To find the biaxial strain in the (0001) plane that brings the mean nearest-neighbour distance of MoTeS (P-3m1) to 2.5026 Å (within 0.0020 Å), a series of PBE+D3(BJ) calculations was run in GPAW. Runs are available only at -3, -1.5, 0, +1.5 and +3 %.

At +3 %, the starting point, the result is 2.5334 Å.

Current result: too high. It is known that stretching a crystal usually moves its atoms apart. That points to 0 %, which gives 2.5134 Å.

A straight line through the last two runs reaches the target at about -1.6 %. The nearest available setting is -1.5 %, which gives 2.5037 Å.

That is within tolerance of the target, so the search stops here.